## Biaxial strain in the (001) plane and the band gap of MnO2 (Fd-3m): locating a target value

The task is to find the biaxial strain in the (001) plane at which MnO2 (Fd-3m) has a band gap of 0.355 eV. A deviation of 0.008 eV is allowed. Each run is a calculation with PBEsol, done in Quantum ESPRESSO 7.5. The runs can be done at -2.25, -1.5, -0.75 and 0 %. No other settings are possible.

We start at -0.75 %. The result is 0.307 eV. We are too low, but one run cannot show the way. The next run is at -2.25 %. It gives 0.190 eV. Draw a straight line through the last two results. It meets the target near -0.13 %. We run at 0 %, the closest setting. The result is 0.355 eV. The target of 0.355 eV is reached within the tolerance. The search ends after three runs.